**Worked exercise: searching crystals that contain lanthanum for a given formation energy**

Our target is a formation energy of -0.97 eV/atom, with a tolerance of 0.10 eV/atom. The candidates are 10 crystals that contain lanthanum. We compute their formation energies one by one with LDA in GPAW 26.7.0.

For each candidate, the mean nearest-neighbour distance is known from earlier work. We list them here.

| candidate | mean nearest-neighbour distance (Å) |
|---|---|
| LaAl4 (I4/mmm) | 2.71 |
| LaPd2Pb (P4/mmm) | 3.01 |
| LaCu2Ge2 (I4/mmm) | 2.57 |
| LaYN2 (P4/mmm) | 2.51 |
| CaLaTiAlO6 (F-43m) | 2.03 |
| SrLaTiAlO6 (F-43m) | 2.04 |
| La2ScAlO6 (P4/mmm) | 2.05 |
| NaLaSn2O6 (Fm-3m) | 2.15 |
| KLaNb2O6 (I-42m) | 2.12 |
| LaIr3Si2 (P6/mmm) | 2.56 |

Earlier results give us a guide for crystals that contain lanthanum. The mean nearest-neighbour distance and the formation energy mostly rise together in them. So a larger mean nearest-neighbour distance points to a higher formation energy. A first calculation for LaCu2Ge2 yields a formation energy of -0.60 eV/atom. This is too high. So we choose a crystal with a smaller mean nearest-neighbour distance: LaYN2, with 2.51 Å. It gives -1.71 eV/atom. We draw a straight line through the last two results. It reaches the target near a mean nearest-neighbour distance of 2.55 Å. The closest candidate left is LaIr3Si2 (2.56 Å), which gives -0.93 eV/atom. That is close enough to -0.97 eV/atom. This crystal is our answer.